Runs with r2SCAN+rVV10 in VASP 6.6.1 were made to find the biaxial strain in the (0001) plane at which ZrMoTeSe3 (P3m1) had a mean nearest-neighbour distance of 2.640 Å, within 0.001 Å. Runs were possible only at the following settings: -2.4, -1.6, -0.8 and 0 %.

The search began at 0 %, which gave 2.652 Å.

Because stretching a crystal usually moves its atoms apart, a result that was too high indicated which side to search next. The workflow ran −0.8 % and obtained 2.648 Å.

A linear estimate from the last two runs put the target at about −2.40 %, so the next run was made at the nearest available setting, −2.4 %. It gave 2.640 Å.

With the result within the tolerance around the target of 2.640 Å, the search was complete after three runs.

All runs were recorded in the following table in the sequence in which they were made.

| strain (%) | mean nearest-neighbour distance (Å) |
|---|---|
| 0 | 2.652 |
| −0.8 | 2.648 |
| −2.4 | 2.640 |